## Tuning the density of SiGe (wurtzite) by biaxial strain in the (10-10) plane

For SiGe (wurtzite), the question is which biaxial strain in the (10-10) plane gives a density of 3.67 g/cm³, with a tolerance of 0.01 g/cm³. The runs use PET-OMat-S in UPET. Calculations are available only at 0, +0.8, +1.6 and +2.4 %.

The first run, at +0.8 %, gives 3.76 g/cm³. So far the value is too high. It is known that stretching a crystal usually lowers its density, and this points to +1.6 % as the next setting. The calculation there gives 3.72 g/cm³. The last two runs, joined by a straight line, point to about +2.60 %. The nearest setting on offer is +2.4 %. It gives 3.67 g/cm³. This meets the target of 3.67 g/cm³ within the tolerance, which ends the search.